### Biaxial strain in the (0001) plane required for a given mean nearest-neighbour distance in Hf5CN4 (R-3m)

The aim is the biaxial strain in the (0001) plane giving Hf5CN4 (R-3m) a mean nearest-neighbour distance of 2.2376 Å, within 0.0010 Å, found by PET-OMAD-S calculations in UPET 0.3.1. Results are available solely for -3.6, -2.4, -1.2 and 0 %.

Initially, at 0 %, the value is 2.2474 Å. It is known that stretching a crystal usually moves its atoms apart. As the value obtained so far is too high, -1.2 % is chosen next and yields 2.2370 Å.

This meets the target within the tolerance and concludes the search. Interpolation between the runs places the exact value of 2.2376 Å at about -1.13 %.